Selecting among crystals that contain oxygen by effective electron mass

Using RPBE in ABINIT, we calculate the effective electron mass of 8 crystals that contain oxygen one by one until we find a value within 0.1 mₑ of 0.8 mₑ. The structures used here were first relaxed with PBEsol. The tabulated values were then calculated on those fixed structures. The minimum direct gaps of the candidates, known from earlier calculations, are as follows:

```
candidate,minimum direct gap (eV)
Ba2SrZr3O9 (Cmmm),3.5
Zr2HfO6 (Immm),3.7
Si3SnO8 (C2),3.7
YScSi2O7 (C2),5.1
ZnO (rock salt),2.5
ScZnInO4 (R3m),2.1
ZnAlInO4 (R3m),2.1
BaSr2O3 (P-3m1),2.9
```

Among crystals that contain oxygen, a larger minimum direct gap has mostly gone with a larger effective electron mass in earlier results, and this guides which candidate to try next. Run 1: BaSr2O3, giving 0.5 mₑ. Since the value is too low, the next choice is Ba2SrZr3O9, whose minimum direct gap of 3.5 eV is larger. It yields 0.5 mₑ. The result falls short, so we pick Si3SnO8, with a larger minimum direct gap of 3.7 eV. Its result is 0.8 mₑ. That meets the requirement, and this crystal is the one the search was after. The search took three runs.